Starting from 11 crystals of three elements, candidates were calculated one by one with AFQMC in the unnamed code with VASP 6.6.1 to find one with a cohesive energy of 5.50 eV/atom, within 0.05 eV/atom. The crystal structures had been relaxed with r2SCAN before these calculations.

The table below gives the known mean atomic mass of each candidate.

| candidate | mean atomic mass (u) |
|---|---|
| SrCa2O3 (Immm) | 35.96 |
| AgAsN2 (I-42d) | 52.70 |
| Sr2SiO4 (I4/mmm) | 38.19 |
| GaAlN2 (Pmc2_1) | 31.18 |
| Al3InN4 (P-43m) | 31.47 |
| Be4Se3O (P-43m) | 36.12 |
| SrPbO2 (P4/mmm) | 81.70 |
| AlSbO3 (R3m) | 39.35 |
| AlCuO2 (R-3m) | 30.63 |
| AlBiO3 (R3c) | 56.79 |
| SiC3N4 (Pm) | 15.02 |

For crystals of three elements, earlier results indicated that the cohesive energy is mostly lower where the mean atomic mass is higher. This was used to pick candidates. The search began with AgAsN2, whose cohesive energy came out as 3.43 eV/atom. To raise the value, a lower mean atomic mass was needed. SiC3N4, with a mean atomic mass of 15.02 u, came next and gave 5.57 eV/atom. This was too high, so a crystal with a higher mean atomic mass came next: AlCuO2, with a mean atomic mass of 30.63 u. It gave 5.53 eV/atom. This crystal met the target of 5.50 eV/atom and was therefore the one sought.